Problem: find the share of Sb replaced by As at which the mean nearest-neighbour distance of Li3Sb (P6_3/mmc) reaches 2.5835 Å within 0.0060 Å. The mean nearest-neighbour distance is calculated with PBEsol in GPAW. The set of permitted settings is restricted to 0, 33.3, 50 and 83.3 %.

A first calculation at 33.3 % returns 2.6056 Å.

The value exceeds the target, and the direction of the dependence is not yet known. A second run at 50 % gives 2.5870 Å. The tolerance is met, and no further runs are needed. The search took two runs.